The objective is to find, among 10 crystals that contain indium, a crystal whose minimum direct gap is 0.556 eV within 0.030 eV. Each candidate is calculated separately with LDA in CP2K 2026.2. Structural relaxation was carried out in advance with r2SCAN+D3(BJ), not with the method used for the values reported here.

The table below lists the known mean atomic mass for each candidate.

| candidate | mean atomic mass (u) |
|---|---|
| Ga3In3Te4Se2 (Cm) | 102 |
| In4Se3S (P3m1) | 91 |
| Ga3InS4 (P3m1) | 57 |
| In4TeSeS2 (Pm) | 91 |
| GaInO3 (Cmc2_1) | 47 |
| In2Ge4O11 (P-1) | 41 |
| GaInS2 (P6_3mc) | 62 |
| Ga5InSe6 (Cm) | 78 |
| Ga2InTeSe2 (Cm) | 90 |
| MgIn2S4 (P6_3mc) | 55 |

Within crystals that contain indium, earlier results show a smaller minimum direct gap for most of those with a higher mean atomic mass. This serves as a guide in choosing among the candidates. The search begins with Ga2InTeSe2. Its minimum direct gap is calculated as 0.308 eV. To raise the result, the next crystal has a lower mean atomic mass: Ga5InSe6, at 78 u. Its calculation gives 0.547 eV. This crystal matches the target of 0.556 eV within the tolerance. The search ends after two runs.